Screening of crystals of four elements for a target maximum zone-centre phonon frequency without LO shift

This section describes a search among 16 crystals of four elements for a maximum zone-centre phonon frequency without LO shift of 854.4 cm⁻¹ (tolerance 20.0 cm⁻¹). Candidates were calculated sequentially with PBEsol in the unnamed plane-wave code. The following table lists, for each candidate, the mean nearest-neighbour distance established in earlier calculations.

```
candidate            mean nearest-neighbour distance (Å)
SrCu2SiS4 (I-42m)                                   2.28
La2Fe3Ru3Si4 (P2/m)                                 2.48
Y2ScBN4 (Cm)                                        1.79
Ta2WCN2 (P3m1)                                      2.19
Nb3VCN3 (P3m1)                                      2.17
GeBi2Te3Se (Imm2)                                   2.83
Sr2VInS6 (Pmm2)                                     2.44
In2AgAuS4 (I-4)                                     2.48
Ga2In3As2P3 (R3m)                                   2.49
TiAlMoC (P6_3mc)                                    2.26
BaNaNb2O6 (P4/mmm)                                  2.17
TiAlAgRu (I-4m2)                                    2.64
CuGeAsSe (R3m)                                      2.36
Be2InCuS4 (I-42m)                                   2.19
ZnIn2SiO6 (P4/mmm)                                  1.95
Ga2Cu2Se3S (C2)                                     2.32
```

Among crystals of four elements, a larger mean nearest-neighbour distance has in earlier results mostly gone with a lower maximum zone-centre phonon frequency without LO shift. The selection of candidates was guided accordingly.

The first candidate is In2AgAuS4, for which the maximum zone-centre phonon frequency without LO shift comes out at 308.2 cm⁻¹. As the result falls short of the target, we turned to Nb3VCN3, whose mean nearest-neighbour distance is smaller (2.17 Å). The calculated value is 685.7 cm⁻¹. A linear estimate from the two most recent results places the target near a mean nearest-neighbour distance of 2.03 Å. The nearest remaining candidate is ZnIn2SiO6, with 1.95 Å, which yields 845.1 cm⁻¹. This crystal is therefore the one sought, and the search ends here.